This search looks for the biaxial strain in the (100) plane at which the strain normal to the plane of AlFe2B2 (Cmmm) equals −0.62 % within 0.06 %. Each run is a PBE calculation in VASP. The workflow only runs at a fixed set of settings, so I can choose among -1, -0.5, +0.5 and +1 % and no other values.

The first run, at +0.5 %, gives −0.31 %. At this point the result was too high. It is known that a crystal that is stretched in a plane usually gets thinner across it, so the next run used +1 % and gave −0.60 %. That is within the tolerance, so the search stops here.